At which biaxial strain in the (010) plane does the mean nearest-neighbour distance of Cu6SeS5 (Cm) come to 2.2276 Å, within 0.0006 Å? The following runs with PET-OMat-S in UPET 0.3.1 settle this. Only the settings -2.4, -1.6, -0.8 and 0 % can be used for runs.

We start at 0 % and obtain 2.2326 Å.

So far the result is too high, and stretching a crystal usually moves its atoms apart. The search therefore moves to -1.6 %, on the side that corrects this, and obtains 2.2262 Å.

The target lies between the results at -1.6 % and 0 %, so the next run is at -0.8 %, between the two. It gives 2.2292 Å.

The target of 2.2276 Å lies between the results for -1.6 % and -0.8 %, which are neighbouring settings, but neither result is within the tolerance. The closer of the two is -1.6 %, with 2.2262 Å. A straight line between the two results reaches the target at about -1.23 %.